Which strain along [010] under uniaxial stress gives Na5In3O4 (Pmm2) a uniaxial stress of -0.51 GPa, to a tolerance of 0.04 GPa? Runs with r2SCAN in VASP settle the question. The available runs are limited to the settings -1, -0.5, +0.5 and +1 %.

The initial run is made at +1 % and gives 0.36 GPa.

The value so far is too high. Since more stretching needs more tensile stress, the next setting is -0.5 %, which gives -0.25 GPa.

Linear estimation from the last two runs suggests -1.14 %. Taking the nearest available setting, -1 %, one obtains -0.49 GPa.

This falls within the tolerance of the target, so the search ends.

For reference, the runs are set out below in the order in which they were made.

| strain (%) | uniaxial stress (GPa) |
|---|---|
| 1 | 0.36 |
| -0.5 | -0.25 |
| -1 | -0.49 |